The effective hole mass of Al2GaAsP2 (Cm) should come to 0.22 mₑ, within 0.01 mₑ. Runs with PBE+D3(BJ) in CP2K search for the share of Al replaced by In that gives it. The geometries used here were relaxed with r2SCAN beforehand. We can run at 0, 25, 50, 75 and 100 % only.

At 25 %, the first run gives 0.24 mₑ. Too high. One run gives no direction, so the second is at 0 %, giving 0.26 mₑ. The linear estimate from the last two runs is about 50 %, so the next run is at 50 %, the nearest setting: 0.19 mₑ. No setting meets the target 0.22 mₑ. The neighbouring settings 25 % and 50 % bracket it without either result falling within tolerance, and 25 % comes closest with 0.24 mₑ. Linear interpolation between them puts the target near 35 %.